Calculations with PBE+D3(BJ), run in CP2K 2026.2, are used to find the biaxial strain in the (11-20) plane at which Al2O3 (R-3c) has a minimum direct gap of 5.69 eV to within 0.03 eV. All structures were relaxed with PBE before these calculations. The choice of setting is confined to 0, +0.75, +1.5 and +2.25 %.

The search starts at 0 %, which gives 5.83 eV. An extreme setting was tried first and gave too high a value. The remaining options all lie on one side, so +1.5 % comes next: 5.50 eV.

By a linear estimate the target lies at about +0.64 %. The nearest setting is +0.75 %, and it returns 5.68 eV. That is close enough to 5.69 eV, and the search finishes here.